At which strain along [001] under uniaxial stress does the transverse strain of MnFe6Co (P4/mmm) come to 0.514 %, within 0.050 %? I tried to answer this with PBEsol calculations in VASP. The settings available to me were limited to -1.5, -0.75, +0.75 and +1.5 %.

At +1.5 %, the result is −0.545 %. So far the value was too low. It is well established that a crystal that is stretched in one direction usually shrinks across it, so the next setting to try was −0.75 %, and it gave 0.269 %. The linear estimate from the last two runs is about −1.43 %. The nearest setting I can use is −1.5 %, which gives 0.536 %. That is close enough to the target of 0.514 %, so the search ends after three runs.